**Locating the biaxial strain in the (100) plane that gives HfGeSn2O8 (Pmmm) a chosen volume per atom**

Calculations with PBEsol, run in ABINIT, are used to find the biaxial strain in the (100) plane at which HfGeSn2O8 (Pmmm) has a volume per atom of 11.523 Å³ to within 0.020 Å³. No settings other than -1.6, -0.8, 0, +0.8 and +1.6 % are available for calculation.

The search starts at 0 %, which gives 11.641 Å³. Because stretching a crystal usually gives it more volume, a value that is too high points towards -0.8 %. That setting yields 11.520 Å³. The result is close enough to the target, and no further runs are needed. By interpolation between the runs, the setting for exactly 11.523 Å³ is about -0.780 %.